At which pressure does the band gap of AlN (wurtzite) come to 5.5 eV, within 0.1 eV? Calculations with HSE06@PBE, run in GPAW, are used to answer this. Prior to these calculations, all structures had been relaxed with PBEsol. Runs are restricted to the settings 0, 5, 10, 15 and 20 GPa.

First, 10 GPa is tried, giving 6.0 eV.

The value is too high, and the direction to go is not yet clear. A second run at 20 GPa gives 6.3 eV.

The last change moved away from the target, so the other side is tried: at 0 GPa, 5.5 eV is obtained.

The target is reached within the tolerance, and the search is stopped.